# Finding a crystal with the wanted elastic constant C44 among crystals that contain gadolinium

This search covers 13 crystals that contain gadolinium. The goal is an elastic constant C44 of 16.1 GPa within 3.0 GPa, and we calculate candidates one at a time using PBEsol in VASP.

For each candidate, the volume per atom from earlier calculations is as follows.

| candidate | structure | volume per atom (Å³) |
|---|---|---|
| GdZn | CsCl type | 22.12 |
| GdY2N3 | P-3m1 | 14.51 |
| Gd2O3 | P-3m1 | 13.87 |
| GdAs | rock salt | 24.46 |
| GdMn | CsCl type | 21.07 |
| GdBi | rock salt | 31.16 |
| GdBrO | P4/nmm | 20.40 |
| GdAuSn | half-Heusler | 24.88 |
| GdMg | CsCl type | 27.01 |
| GdPt3 | Cu3Au type | 16.98 |
| GdSb | rock salt | 29.40 |
| GdP | rock salt | 22.59 |
| GdS | rock salt | 21.06 |

In earlier results for crystals that contain gadolinium, the ones whose volume per atom is larger mostly have an elastic constant C44 that is lower, so the volume per atom is a useful guide here.

We start with GdSb, which gives an elastic constant C44 of 20.8 GPa. The value lies above the target, and GdBi, whose volume per atom of 31.16 Å³ is larger, is tried next. The result is 18.3 GPa. So this is the one, and no further candidates need checking.